Among 10 phosphorus-doped crystals I want to find one with a substitution energy of 3.877 eV, within 0.200 eV. The substitution energy is computed with MACE-MPA-0 in MACE 0.3.16 for one candidate after another.

For each candidate the change in volume per atom is already available from earlier calculations. I list them here.

```
candidate  crystal structure                                                              defect  change in volume (%)
Al2InAs3                C222                                           P-doped, cell of 24 atoms                  −1.0
LaSc2RuO6                 R3                                           P-doped, cell of 40 atoms                   2.3
Al2S3                   P6_1                                           P-doped, cell of 30 atoms                   0.6
Sc2O3                   C2/m                                           P-doped, cell of 45 atoms                   2.6
SrAg4PbO4                 C2                                           P-doped, cell of 30 atoms                   3.4
Zr6CN5                  P2/m                                           P-doped, cell of 24 atoms                   3.4
Cd3Te2Se                P3m1                                           P-doped, cell of 36 atoms                  −0.9
Zn2SeS                 P-4m2  P-doped, −0.8% biaxial strain in the (001) plane, cell of 32 atoms                  −0.3
SiC                      R3m                                           P-doped, cell of 40 atoms                  −0.4
Si3Sn                  P-3m1                                           P-doped, cell of 32 atoms                  −0.4
```

Earlier results tell me that, for phosphorus-doped crystals, the substitution energy mostly follows the change in volume per atom. This guides which candidate I try next.

Starting with P-doped Sc2O3, I get 7.688 eV. The result is too high. The next candidate should have a smaller change in volume per atom, so I take P-doped SiC, with −0.4 %, and obtain 1.280 eV. A linear estimate from the last two runs gives a change in volume per atom of about 0.8 %. The closest candidate still available is P-doped Al2S3, at 0.6 %, and it comes out at 1.902 eV. The value falls short, so I look for a larger change in volume per atom and pick P-doped LaSc2RuO6, at 2.3 %. Its result is 3.960 eV. This is near enough to 3.877 eV, and I take this crystal as the one sought.